The aim is to find the biaxial strain in the (001) plane at which the minimum direct gap of Zr2SiSnO8 (I-4m2) reaches 5.22 eV, within 0.01 eV. Calculations with HSE06@PBE in GPAW 26.7.0 are used to answer this. The calculations start from structures previously relaxed with PBE. Calculations are available only at -1, 0, +1 and +2 %, so the question can be answered only for these settings.

A first calculation is made at 0 % and gives 5.19 eV. The value is too low. Since one run alone does not indicate the direction, a second calculation follows at +1 %, yielding 5.14 eV.

According to a linear estimate from the last two runs, the target lies at about -0.6 %. A run at the nearest available setting, -1 %, gives 5.22 eV. That value is acceptable, and the search is complete.